## Finding the biaxial strain in the (0001) plane that gives La2SO2 (P-3m1) a chosen volume per atom

Which biaxial strain in the (0001) plane gives La2SO2 (P-3m1) a volume per atom of 19.849 Å³, within 0.050 Å³? Calculations with PBEsol, carried out in VASP, settle this. Calculations are available only at 0, +1.5, +3 and +4.5 %.

At 0 %, the first calculation gives 19.192 Å³. Because stretching a crystal usually gives it more volume, the search can respond to a value that is too low in a definite way. It continues with +1.5 %. That run gives 19.512 Å³. Fitting a straight line through the last two runs suggests about +3.1 %. At +3 %, the nearest available setting, the value is 19.825 Å³. This result is within the tolerance. No further run is needed.

For reference, the runs are listed below. The order follows the sequence of the calculations.

\begin{tabular}{lr}
\hline
strain (\%) & volume per atom (Å³) \\
\hline
0 & 19.192 \\
1.5 & 19.512 \\
3 & 19.825 \\
\hline
\end{tabular}